## Searching among crystals that contain zinc for a set value of Young's modulus

Among 12 crystals that contain zinc, which one has a Young's modulus of 73.8 GPa? The tolerance is 7.0 GPa. Candidates are calculated one after another with MACE-MPA-0+D3(BJ) in MACE 0.3.16.

The table below gives the formation energy of each candidate, taken from earlier calculations.

| candidate | formation energy (eV/atom) |
|---|---|
| MgZn4Cd3O8 (P3m1) | −1.54 |
| Zn2CdHgSe4 (Pm) | −0.51 |
| MgZnGe2O6 (R3) | −2.09 |
| Y2ZrZnO6 (P2_1/c) | −3.25 |
| Zn3Cd3Se5S (P3m1) | −0.64 |
| ZnHgSe2 (P6_3mc) | −0.41 |
| Na2ZnSiO4 (C222_1) | −2.33 |
| MgZn4O5 (C2/m) | −1.78 |
| Zn2PI (P3m1) | −0.37 |
| Zn2Cd2TeSe2S (P3m1) | −0.55 |
| ScZn2Al2InO8 (C2/m) | −2.56 |
| ZnSiO3 (R3m) | −1.85 |

For crystals that contain zinc, earlier results link the formation energy and the Young's modulus. Where the formation energy is higher, the Young's modulus is mostly lower. This guides the selection.

Candidate one is Zn2CdHgSe4. Its calculated Young's modulus is 43.3 GPa.

This is too low. A crystal with a lower formation energy is next: Zn3Cd3Se5S, with −0.64 eV/atom. It gives 46.0 GPa.

The result falls short of the target. So we choose MgZn4Cd3O8, whose formation energy is lower at −1.54 eV/atom. Its result is 74.1 GPa.

This matches the target of 73.8 GPa within the tolerance. It is the crystal that was sought.